Consider Hf2Si3C5 (P3m1). Calculations with PET-OMAD-S+D3(BJ) in UPET 0.3.1 are used to find the biaxial strain in the (11-20) plane at which its density equals 6.61 g/cm³, to within 0.01 g/cm³. Only the settings 0, +1, +2 and +3 % are open to calculation, so the search proceeds over this list alone.

The first run, at 0 %, gives 6.81 g/cm³. At this stage the value is too high. It is known that stretching a crystal usually lowers its density, and so the setting +2 % should bring the value closer to the target. The run gives 6.61 g/cm³. This is within the tolerance of the target, so the search ends here.